Among 11 crystals of the WC type, we look for one with a minimum optical phonon frequency of 432.7 cm⁻¹ ± 20.0 cm⁻¹. Candidates are calculated one by one with PBEsol in VASP.

Table: volume per atom for each candidate, from earlier calculations.

| candidate | volume per atom (Å³) |
|---|---|
| CuRh | 12.71 |
| HfS | 16.59 |
| WB | 11.29 |
| LiAl | 15.92 |
| WSi | 14.68 |
| GaP | 17.05 |
| WN | 10.10 |
| AgPd | 15.49 |
| WC | 10.32 |
| ZrSe | 19.46 |
| WGe | 15.63 |

Guide: among crystals of the WC type, earlier results link a larger volume per atom with a lower minimum optical phonon frequency in most cases.

The first candidate is WN. Its minimum optical phonon frequency comes out as 480.6 cm⁻¹. Too high, so next a crystal with a larger volume per atom: WB, at 11.29 Å³. It gives 432.5 cm⁻¹. This is the crystal sought, and the search stops here after two runs.